Which of 8 crystals of space group P31m that contain silicon has a volume per atom of 12.42 Å³, within 0.20 Å³? We calculate the volume per atom for one candidate at a time with PBE in the unnamed plane-wave code. The candidates and their known mean atomic mass are as follows.

| candidate | mean atomic mass (u) |
|---|---|
| SiGe2Pb3C6 | 72.3 |
| Nb5Mn5Si6 | 56.7 |
| V5Mn5Si6 | 43.6 |
| Mg2ZnSi3N6 | 23.5 |
| Si2GePb3C6 | 68.5 |
| SiGe6Sn5 | 88.1 |
| Zr5Mn5Si6 | 56.2 |
| MgZn2Si3N6 | 26.9 |

Among crystals of space group P31m that contain silicon, those with a higher mean atomic mass mostly have a larger volume per atom, according to earlier results. The search follows this. The first calculation, for Si2GePb3C6, gives a volume per atom of 14.70 Å³. The value is too high. Next comes Nb5Mn5Si6, whose mean atomic mass is lower, at 56.7 u. It gives 14.35 Å³. Since the value is too high, the next candidate has a lower mean atomic mass. That is V5Mn5Si6, with 43.6 u. Its result is 12.49 Å³. The target was 12.42 Å³, and this crystal meets it. We stop after three runs.